## Adjusting the biaxial strain in the (0001) plane to set the band gap of La2ScAlO6 (R-3)

We sought the biaxial strain in the (0001) plane at which La2ScAlO6 (R-3) had a band gap of 4.388 eV, within 0.010 eV, and answered the question with PBE in VASP. No settings other than -0.8, 0, +0.8 and +1.6 % could be used for the runs.

The first run, at +1.6 %, gave 4.093 eV. The opening run sat at the limit of the available settings and fell short of the target. With every remaining setting lying on one side, +0.8 % followed and gave 4.199 eV. A straight line through the two most recent runs met the target at roughly −0.63 %. Since −0.8 % was the nearest available setting, it was taken next. It gave 4.391 eV. Since the value was within the tolerance, the search concluded, having required three runs in all.